This memo tracks a search on Ti2V3MoN6 (P3m1). The pressure is varied until the density is 6.518 g/cm³ within 0.010 g/cm³. All runs use PBE in Quantum ESPRESSO 7.5. Results can be obtained only for 0, 5, 10 and 15 GPa.

First run, at 15 GPa: 6.715 g/cm³. Current result: too high. From physics, pressure raises the density. So the search moves to 5 GPa. Result: 6.523 g/cm³. This falls within the tolerance, and the search is done.